We seek the pressure at which the minimum direct gap of LiZnP (half-Heusler) equals 3.34 eV to within 0.04 eV. The calculations use TASK as implemented in GPAW. The crystal structures had been relaxed with r2SCAN before these calculations. Runs are limited to 0, 3, 6, 9 and 12 GPa, and no intermediate settings are available.

The initial calculation at 0 GPa yields 3.02 eV. A value that is too low at the outermost setting leaves only one direction for the search. The next run therefore used 3 GPa, and the value obtained was 3.26 eV. Since the last step moved toward the target but fell short, the next setting is 6 GPa, further along. The result is 3.48 eV. Between the neighbouring settings 3 GPa and 6 GPa the result passes the target of 3.34 eV, but neither of them falls within the tolerance. Of the two, 3 GPa comes closest, with 3.26 eV. Interpolating linearly, the target would be reached at about 4.1 GPa.